Screening films that contain carbon by their ionisation energy

The task is to find, among 11 films that contain carbon, a crystal whose ionisation energy is 4.648 eV, allowing a deviation of 0.070 eV. We calculate the candidates one after another with PBEsol in the unnamed plane-wave code.

For each candidate, the band gap is known from earlier calculations and is shown below.

```
candidate         crystal structure             film  band gap (eV)
Si3GeSnC3(11-20)                R3m            6.7 Å          0.254
HC2N3(110)                   Cmc2_1            3.9 Å          2.554
Si4GeC(11-20)                  P3m1            3.6 Å          0.582
Hf2CN4(10-11)                 P-3m1           11.3 Å          2.687
Si5C(100)                     I-4m2  5.4 Å, H-capped          0.194
MgCN2(11-20)               P6_3/mmc            4.9 Å          2.769
RbSrCO3F(11-20)               P-6m2            7.9 Å          3.619
Si2GeSnC2(100)                I-4m2            3.5 Å          0.204
ZrHfC2(10-10)                  R-3m            3.8 Å          0.379
Mg2C(110)              antifluorite           15.3 Å          0.644
GeSn2C(100)                  Pmn2_1            3.9 Å          0.769
```

For films that contain carbon, earlier results suggest a simple rule: where the band gap is larger, the ionisation energy is mostly higher as well. We let this rule guide the search.

A first calculation is made for MgCN2(11-20). The result is 4.941 eV.

Because this is too high, the next run is for HC2N3(110), a crystal with a smaller band gap (2.554 eV). It yields 6.444 eV.

The value for HC2N3(110) lies further from the target than before, so the band gap cannot be the only consideration. We nevertheless continue with the search. Since the value is too high, the next candidate should have a smaller band gap. We take Si5C(100) (0.194 eV) and find 4.090 eV.

From a straight line through the last two results we estimate a band gap of about 0.753 eV. The best match among the remaining crystals is GeSn2C(100) (0.769 eV), for which we find 4.660 eV.

Since the value lies within the tolerance, this is the crystal we set out to find. In total the search required four runs.